Which biaxial strain in the (10-10) plane gives Li2WGeO6 (R-3) a minimum direct gap of 3.077 eV, within 0.020 eV? Runs with PBE in VASP settle it. The search is limited to 0, +1.2, +2.4 and +3.6 %, as runs at other settings are not possible.

The search starts at +1.2 %, with a result of 2.967 eV. The value is below the target. With one run the direction is unknown, so a second run follows at +3.6 %. It gives 2.719 eV. A straight line through the last two runs reaches the target at about +0.1 %. The nearest available setting is 0 %, which gives 3.074 eV. The result lies within the tolerance, so no further run is needed.